The mean nearest-neighbour distance of NbC (NiAs type) as a function of thickness of a film with (10-10) faces

The question is this. At which thickness of a film with (10-10) faces does the mean nearest-neighbour distance of NbC (NiAs type) reach 2.220 Å, within 0.003 Å? We answer it with calculations using PBE in the unnamed plane-wave code. Runs can only be made at 5.4, 10.8, 16.2 and 21.6 Å.

At 5.4 Å, the starting point, the value comes out as 2.149 Å. The opening run, at one extreme of the settings, fell short of the target. Because of this, only settings on one side are left. We try 16.2 Å next and obtain 2.212 Å. The change helped, yet the target is still ahead. The next run, at 21.6 Å, yields 2.220 Å. This meets the target of 2.220 Å within the tolerance. The search took three runs.